### Results of the longitudinal speed of sound search over crystals of space group P-43m

Here is the search for a longitudinal speed of sound of 4.98 km/s, within 0.10 km/s, among 13 crystals of space group P-43m. Each candidate was calculated in turn with PET-OMAD-S in UPET 0.3.1.

Earlier calculations already give the volume per atom of every candidate, listed below.

```
candidate    volume per atom (Å³)
Al3InAs4                   24.111
In4As3N                    24.567
GaIn3N4                    14.403
In3BP4                     21.163
Si7Ge                      20.316
Li4MgZn3As4                17.564
Na5Li3Te4                  28.545
Mg4Ag4Sb3As                21.904
YSc3Ni4Bi4                 20.107
Hf4Ni4Ge3Sn                16.759
Cd3HgTe4                   34.352
Mg3ZnSe4                   25.183
Al3InP4                    21.570
```

Earlier results for crystals of space group P-43m show that those with a larger volume per atom mostly have a lower longitudinal speed of sound, so I used that to guide the choice.

1. First up was Al3InP4, with a result of 6.46 km/s.
2. Since the result was too high, I moved to a crystal with a larger volume per atom, Mg3ZnSe4 (25.183 Å³), and got 4.33 km/s.
3. Drawing a straight line through the last two points suggests a volume per atom of roughly 24.080 Å³. The closest remaining candidate is Al3InAs4, at 24.111 Å³, which gave 4.98 km/s.

Since this is within the tolerance, this crystal is the answer, found after three runs.